## Dependence of the density of TaRuS4 (P2_1/c) on pressure

At which pressure does the density of TaRuS4 (P2_1/c) come to 7.0 g/cm³, within 0.1 g/cm³? We answer this with CHGNet 0.3.0 calculations in the chgnet package. Calculations are available only at 0, 5, 10 and 15 GPa.

The first run, at 0 GPa, gives 6.5 g/cm³. It is known that pressure raises the density. As the result was too low, the search moved to 10 GPa and obtained 7.3 g/cm³. Drawing a straight line through the last two results gives about 6.3 GPa for the target. At 5 GPa, the nearest setting available, the result is 7.0 g/cm³. The target of 7.0 g/cm³ is thus met within the tolerance, and the search stops here.